# Tuning the mean nearest-neighbour distance of GaSe (P6_3/mmc) by strain along [1-100] under uniaxial stress

To establish the strain along [1-100] under uniaxial stress at which the mean nearest-neighbour distance of GaSe (P6_3/mmc) equaled 2.4374 Å to within 0.0007 Å, a series of r2SCAN+D3(BJ) calculations was run in the unnamed code. Only the settings -1.5, -0.75, 0, +0.75 and +1.5 % were available for the calculations.

At 0 %, the initial run resulted in 2.4428 Å.

It is known that stretching a crystal usually moves its atoms apart. As the current value was too high, -1.5 % was tried next and yielded 2.4359 Å.

The target lay between the results at -1.5 % and 0 %, so the next run was made at -0.75 %, between them. It gave 2.4393 Å.

Between -1.5 % and -0.75 %, two adjacent settings, the result crossed the target of 2.4374 Å without either value falling within the tolerance. The nearest result, 2.4359 Å, was obtained with -1.5 %. By linear interpolation, the target corresponded to about -1.17 %.

For reference, the complete set of runs is tabulated below in the order of execution.

<table>
<tr><th>strain (%)</th><th>mean nearest-neighbour distance (Å)</th></tr>
<tr><td>0</td><td>2.4428</td></tr>
<tr><td>-1.5</td><td>2.4359</td></tr>
<tr><td>-0.75</td><td>2.4393</td></tr>
</table>